# A search of crystals of two elements for a chosen effective electron mass

The aim is to identify, among 9 crystals of two elements, a crystal with an effective electron mass of 0.480 mₑ within 0.009 mₑ, calculating the effective electron mass of one candidate after another with MS2 in GPAW 26.7.0. Earlier calculations give the band gap of each candidate, as listed in the table below.

```
candidate            band gap (eV)
AlAs (zinc blende)            1.80
CdTe (zinc blende)            1.02
BeTe (zinc blende)            2.31
K2Te (antifluorite)           2.66
NaH (rock salt)               4.32
SiO2 (P4_12_12)               6.04
TlI (CsCl type)               1.65
HfO2 (fluorite)               4.00
SiGe (wurtzite)               0.83
```

Among crystals of two elements, a larger band gap has generally gone together with a larger effective electron mass in earlier results, which helps to decide which candidate to try. The crystal SiGe comes first, and its effective electron mass turns out to be 0.281 mₑ. The value is too low, which points to a larger band gap. The next choice, BeTe at 2.31 eV, yields 0.357 mₑ. A linear estimate through the previous two points places the target at a band gap near 4.71 eV. Of the untried candidates, NaH with 4.32 eV lies closest and comes out at 0.479 mₑ. The result lies within the allowed deviation from the target, and this crystal ends the search.